At which strain along [001] under uniaxial stress does the minimum direct gap of Al2GaB2N5 (Cm) reach 3.055 eV, within 0.005 eV? Calculations with LDA in CP2K 2026.2 answer this. The structures used here come from an earlier relaxation with PBEsol. The data set covers -2, -1, 0, +1 and +2 % and no other settings.

The first run, at 0 %, gives 3.027 eV. This is below the target, and the direction is not yet known. The next run is at -1 % and gives 2.999 eV. A linear estimate from the last two runs gives about +1.0 %. We run at the nearest setting, +1 %, and get 3.055 eV. This meets the target of 3.055 eV. The setting is +1 %, with 3.055 eV. The search took three runs.